### Tuning the net spin moment per atom of MnFeAs (P-62m) through the biaxial strain in the (0001) plane

The target for MnFeAs (P-62m) is a net spin moment per atom of 1.412 μB, within 0.005 μB. The setting to find is the biaxial strain in the (0001) plane, and PBEsol calculations in Quantum ESPRESSO are used for it. The choice is limited to -2, -1, 0, +1 and +2 %. Settings in between can't be run.

Run one is at −1 % and yields 1.383 μB. That is too low. One run alone does not tell which way to go, so the next is at −2 %. It gives 1.372 μB. Going by a straight line through the last two results, the target should be near +1.6 %. At +2 %, the nearest setting, we get 1.463 μB. Drawing a straight line through the last two results gives roughly −0.2 %. The nearest setting we can use is 0 %, and it gives 1.412 μB. That is within the tolerance, so the search stops here.